Among 8 crystals that contain vanadium, I want one whose formation energy is −0.500 eV/atom, within 0.100 eV/atom. I run r2SCAN in the unnamed plane-wave code, one candidate after another. Known volumes per atom of the candidates, from earlier calculations:

```
candidate   structure  volume per atom (Å³)
TiVO4      P2_12_12_1                 10.47
VWSi4            Cmmm                 13.03
Nb2V2CN3         P3m1                  9.88
V3GeS8           Immm                 18.55
VAu3           P4/mmm                 16.85
TiVCN            P3m1                  9.24
Mg4VO5           I4/m                  9.48
Ta2NbVSe8         P-1                 22.20
```

I rely on a trend seen in earlier results for crystals that contain vanadium: a larger volume per atom usually means a higher formation energy.

I begin with VAu3 and get a formation energy of −0.137 eV/atom. That is above the target. Next is VWSi4, with a smaller volume per atom of 13.03 Å³. Result: −0.360 eV/atom. Linear estimate: the target lies near a volume per atom of 10.63 Å³. The closest remaining candidate is TiVO4 (10.47 Å³), which gives −2.962 eV/atom. The search did not find the crystal. I expect its volume per atom to be between 10.47 Å³ and 13.03 Å³, given the results so far and the rule that guided the search. No untried candidate lies in that window. The nearest was VWSi4, at −0.360 eV/atom.